This search looks for the thickness of a film with (010) faces giving Ti3SeS2 (Cm) a surface energy of 1.78 J/m², with a tolerance of 0.01 J/m². Each run is a PBEsol calculation in VASP. The set-up allows 4.9, 6.5, 8.2 and 9.8 Å only, so any answer has to come from one of these.

A first calculation at 4.9 Å comes out at 1.58 J/m². As the opening run used the end-most setting and the result was too low, the search can only go one way from here. 8.2 Å gave 1.75 J/m². Right direction, too short a step. Moving on to 9.8 Å gives 1.77 J/m². Inside the tolerance, so no further runs are needed. Three runs in all.